# A target minimum direct gap among crystals of two elements

Which of 17 crystals of two elements has a minimum direct gap of 1.08 eV, within 0.20 eV? We answer this one candidate at a time. Each calculation uses LDA in Elk 10.4.9. The crystal structures were relaxed beforehand with rev-vdW-DF2.

The table below lists the known mean atomic mass of each candidate.

```
candidate,structure,mean atomic mass (u)
GeSe,Pnma,75.80
PbSe,Cmcm,143.09
CdS,P3_221,72.23
BN,R3m,12.41
GeC,P6_3/mmc,42.32
MoSe2,P6_3/mmc,84.63
HfSe2,CdI2 type,112.14
MgCl2,R-3m,31.74
HgS,P3_221,116.33
ZnCl2,CdI2 type,45.43
CdCl2,R-3m,61.10
PbTe,rock salt,167.40
ZnCl2,R-3m,45.43
InCl,Cmcm,75.13
PbSe,rock salt,143.09
GeS,R3m,52.34
ZnO,rock salt,40.69
```

Earlier results for crystals of two elements show a pattern. Those with a higher mean atomic mass mostly have a smaller minimum direct gap. This guides the choice.

1. We start with HfSe2. The result is 1.31 eV.
2. The result lies above the target. So we move to a higher mean atomic mass. HgS, with 116.33 u, gives 1.21 eV.

The search ends with HgS. Its value, 1.21 eV, meets the target. It took two runs.